**A target band gap among crystals that contain cadmium**

The task is to find which of 9 crystals that contain cadmium has a band gap of 0.88 eV, within 0.03 eV. The band gap is calculated for one candidate at a time, with rev-vdW-DF2 in CP2K. For reference, the table lists the formation energy of each candidate, taken from earlier calculations.

```
candidate     structure  formation energy (eV/atom)
ScCd          CsCl type                     -0.3066
ZnCd4HgS6            Pm                     -0.6783
CdHgS2               Cm                     -0.4778
ZnCd3Se3S           R3m                     -0.6499
CdS              P3_221                     -0.6804
Cd4Hg2Te4SeS         C2                     -0.4061
CaCd2C3N6          C2/m                     -0.3295
Zn2Cd2Te3Se         R3m                     -0.4454
Li2CdIr           F-43m                     -0.0208
```

To decide which candidate to try, we rely on earlier results for crystals that contain cadmium, in which those with a higher formation energy mostly have a smaller band gap. The first candidate is Cd4Hg2Te4SeS, whose band gap comes out at 0.00 eV. The value is too low. A lower formation energy should help, so we take ZnCd4HgS6, whose formation energy is -0.6783 eV/atom, and obtain 0.62 eV. That is too low, so the next candidate should have a lower formation energy: CdS, with -0.6804 eV/atom, which gives 0.86 eV. We have therefore found the crystal in question and can stop here.